The search covers 10 crystals that contain germanium. Band gap is calculated successively with WC in GPAW until a value within 0.020 eV of 0.439 eV is found. Crystal structures were relaxed with PBEsol before these calculations. The following table lists the known mean atomic mass of each candidate.

```
candidate           mean atomic mass (u)
Si9GeSn2 (Cm)                         47
SiGe3 (P-4m2)                         61
Co4SiGe (Pmc2_1)                      56
Ni3PtSi3Ge (Pm)                       66
Zr4Ni4Si3Ge (Pm)                      63
Be3GeC2 (P6_3/mmc)                    21
Si3Ge (R3m)                           39
Ge2SiN4 (P2_1/m)                      33
HfMnGe (P-62m)                       102
Si7Ge9 (Pm)                           53
```

The choice of the next candidate follows a trend seen in earlier results for crystals that contain germanium: a higher mean atomic mass mostly comes with a smaller band gap. First calculated: Zr4Ni4Si3Ge, with a band gap of 0.000 eV. Too low. Next candidate with a lower mean atomic mass: Si7Ge9 (53 u), result 0.155 eV. A straight line through the last two results puts the target at a mean atomic mass of about 35 u. Of the candidates left, Ge2SiN4 comes nearest, at 33 u, and it gives 2.905 eV. Fitting a straight line to the last two points gives a mean atomic mass of about 51 u. Si9GeSn2, at 47 u, is the nearest match left. It yields 0.200 eV. Linear estimate from the last two results: mean atomic mass ≈ 46 u. Nearest remaining candidate: Si3Ge (39 u), result 0.428 eV. The result matches 0.439 eV, so this crystal is the one sought. The search ends after five runs.